**Screening films that contain nitrogen by ionisation energy**

Among 12 films that contain nitrogen, which one reaches an ionisation energy of 4.5 eV, within 0.1 eV? Calculations with r2SCAN in the unnamed code go through them one at a time. Earlier calculations already give the band gap of each candidate:

| candidate | crystal structure | film | band gap (eV) |
|---|---|---|---|
| GaIn5N6(10-10) | P31m | 10.4 Å | 0.6 |
| YAlInN3(11-20) | P3m1 | 4.8 Å | 0.4 |
| BN(10-10) | wurtzite | 8.8 Å | 4.3 |
| Al2PN(11-20) | P3m1 | 7.0 Å | 2.0 |
| ZrZnN2(11-20) | P3m1 | 9.8 Å | 2.5 |
| Si3As3N(0001) | P6_3/m | 9.6 Å | 1.4 |
| ZnCN2(110) | I-42d | 9.3 Å | 3.6 |
| CdGeN2(010) | Pna2_1 | 3.4 Å | 1.6 |
| GaAlN2(11-20) | R3m | 4.7 Å | 1.8 |
| YSc2N3(001) | Immm | 9.8 Å | 0.5 |
| Y2ScGaN4(11-20) | R3m | 4.9 Å | 1.2 |
| Si2N2O(110) | Cmc2_1 | 4.7 Å | 4.0 |

In earlier results for films that contain nitrogen, a higher ionisation energy mostly came with a larger band gap, so the band gap serves as a guide.

The search opens with Y2ScGaN4(11-20), and the result is 3.5 eV. Since the value falls short, we turn to ZrZnN2(11-20), with a larger band gap of 2.5 eV. The result is 4.5 eV. This crystal fits the target, and the search ends here.